The question is which share of S replaced by O brings the volume per atom of Zn2AlAgS4 (I-42m) to 19.9 Å³, within 0.4 Å³. Calculations with r2SCAN+D4 in the unnamed code answer it. Runs are possible only at 0, 25, 50, 75 and 100 %.

At 25 %, the first result is 17.8 Å³. The result lies below the target. With one point, the trend is unknown. The next run, at 50 %, gives 15.7 Å³. The linear estimate from the last two runs is about 0 %. The closest setting on offer is 0 %. The result is 20.1 Å³. This meets the target of 19.9 Å³ within the tolerance. The search stops after three runs.